The aim was to find the pressure at which the density of Pt2SiGe (P4/mmm) reached 13.592 g/cm³, within 0.030 g/cm³. This was done with PET-OMat-S calculations in UPET 0.3.1. Only the settings 0, 2, 4 and 8 GPa were available for the runs.

The first value obtained, at 0 GPa, was 12.933 g/cm³.

At this stage the result was too low. It is known that pressure raises the density, so the search moved to 4 GPa. There the value was 13.285 g/cm³.

A straight line through the last two runs reached the target at about 7.5 GPa. The nearest available setting was 8 GPa, which gave 13.590 g/cm³.

This was within the tolerance, and the search ended there.